We search among 8 crystals that contain titanium for one whose density of states near the Fermi level equals 2.0 states/eV per atom to within 0.1 states/eV per atom. Each candidate is calculated in turn, using PW91 in PySCF. It should be kept in mind that the geometries come from a prior relaxation with PBEsol. We already have the mean atomic mass for all candidates, and it is listed below.

| candidate | structure | mean atomic mass (u) |
|---|---|---|
| TiTa | WC type | 114.4 |
| TiNbCN | P4/mmm | 41.7 |
| TiWCN | P4/mmm | 64.4 |
| TiTa | CsCl type | 114.4 |
| HfTiCN | P4/mmm | 63.1 |
| TiTaCN | P4/mmm | 63.7 |
| Ti2Co | antifluorite | 51.6 |
| TiC | rock salt | 29.9 |

Earlier results for crystals that contain titanium show that those with a higher mean atomic mass mostly have a higher density of states near the Fermi level as well. This trend guides the choice of which candidate to try next. The search begins with TiTaCN, which yields 0.3 states/eV per atom. Being below the target, the result points toward a higher mean atomic mass, so we calculate TiTa (CsCl type) (114.4 u) and find 2.0 states/eV per atom. For TiTa (CsCl type) we obtain 2.0 states/eV per atom, close enough to 2.0 states/eV per atom, so the search is complete after two runs.